### Finding the strain along [100] under uniaxial stress that gives Ga3In3Se4S2 (Cm) a desired volume per atom

We want to find the strain along [100] under uniaxial stress at which Ga3In3Se4S2 (Cm) has a volume per atom of 25.74 Å³, to within 0.03 Å³, using r2SCAN+D3(BJ) calculations in VASP 6.6.1. Calculations are available only at the following settings: -3, -2, -1 and 0 %.

At -3 %, the first run gives 25.57 Å³. The value so far is too low. Since stretching a crystal usually gives it more volume, the next setting to try is -2 %, which gives 25.75 Å³. Since this agrees with 25.74 Å³ within the tolerance, the search is complete after two runs.